This search aimed to find, among 8 crystals of space group P3m1, one whose refractive index came within 0.020 of 2.679. Each candidate was calculated in turn with LDA using Quantum ESPRESSO. Values of the band gap for all candidates came from earlier calculations and are shown below.

| candidate | band gap (eV) |
|---|---|
| Al4AsP3 | 1.51 |
| ScInN2 | 1.56 |
| Al3GaIn2N6 | 1.82 |
| YAlN2 | 1.88 |
| CaZrO3 | 3.58 |
| Sc2Al3GaN6 | 0.95 |
| Zn2SeS | 1.46 |
| AlGa2N3 | 2.52 |

In selecting candidates, I relied on the trend found earlier for crystals of space group P3m1: those with a larger band gap mostly showed a lower refractive index. The first candidate was AlGa2N3, whose refractive index came out as 2.297. This was too low, so a crystal with a smaller band gap was tried next: Zn2SeS, with a band gap of 1.46 eV. It gave 2.594. A straight line through the last two results gave about 1.16 eV for the band gap at the target. The candidate left closest to this was Sc2Al3GaN6, at 0.95 eV, and it gave 2.739. No candidate was found to meet the requirement. From the computed values and the search rule, the band gap of the wanted crystal was expected to lie between 0.95 eV and 1.46 eV. None of the candidates not yet calculated fell there. The best result remained 2.739, obtained for Sc2Al3GaN6, after three runs in total.